Finding the biaxial strain in the (0001) plane that gives Co3Sn2 (R-3m) a chosen mean nearest-neighbour distance

For Co3Sn2 (R-3m), the biaxial strain in the (0001) plane is sought at which the mean nearest-neighbour distance comes to 2.5438 Å (within 0.0007 Å). The runs use PBEsol in VASP 6.6.1. Runs are possible only at the following settings: 0, +1.5, +3 and +4.5 %.

A first run at 0 % yields 2.5518 Å. An extreme setting was tried first, and its value is too high. The search therefore moves to the remaining side, starting with +3 %, which yields 2.5438 Å. The result is close enough to 2.5438 Å, and the search is complete after two runs.